Calculations with LAK in VASP are used to find, among 12 crystals of four elements, one with an effective hole mass of 0.367 mₑ within 0.060 mₑ. Each calculation treats a single candidate. The structures used here are those obtained earlier by relaxation with PBEsol. For each candidate, the table below gives the band gap obtained in previous calculations.

```
candidate	structure	band gap (eV)
Rb2Ge2I3Br3	Cm	0.5
Rb2TeBr3Cl3	R3m	2.5
ZrHfGe2O8	P-4m2	3.9
HfTiSn2O6	Amm2	2.3
SrTiBi2O6	R32	0.9
LaYGa2O6	I-42m	4.3
Ga2In3As3P2	Imm2	1.1
SrTi2PbO6	P4mm	2.5
HfSiGeN4	P2_1/m	2.9
Al4InAs3P2	R3m	1.4
CsKIBr	P4mm	4.4
Y2HfTiO7	Cm	4.9
```

In earlier results for crystals of four elements, the band gap and the effective hole mass mostly rise together, a larger band gap corresponding to a larger effective hole mass. This trend directs the search.

1. The first candidate is CsKIBr, whose effective hole mass comes out as 1.417 mₑ.
2. Too high a result calls for a smaller band gap. The candidate HfSiGeN4, at 2.9 eV, gives 1.660 mₑ.
3. The rule of thumb fails for HfSiGeN4, whose result moved away from the target. Factors other than the band gap evidently contribute, and further candidates are examined. Being above the target, the result points to a crystal with a smaller band gap. For Ga2In3As3P2, with 1.1 eV, the calculation gives 0.181 mₑ.
4. A linear estimate from the last two results puts the target near a band gap of 1.3 eV. The closest remaining candidate is Al4InAs3P2, with 1.4 eV, which yields 0.336 mₑ.

This is the crystal that was looked for, and the search stops here.